# Finding the biaxial strain in the (110) plane that gives Na2S (antifluorite) the in-plane stress we want

Suppose we want the in-plane stress of Na2S (antifluorite) to be -1.8 GPa, give or take 0.2 GPa. What biaxial strain in the (110) plane is needed? Calculations with PW91, using VASP, will tell us. Runs are possible at -3, -1.5, +1.5 and +3 %, and at no other settings in between or beyond these.

Our first calculation is at +3 %. The result is 1.6 GPa. So far the value is too high. Since more stretching needs more tensile stress, the next setting to try is -1.5 %, which gives -0.9 GPa. Fitting a straight line to the last two runs puts the target at about -3.1 %. Running at the nearest available setting, -3 %, we obtain -1.9 GPa. That falls within the tolerance, and the search is complete.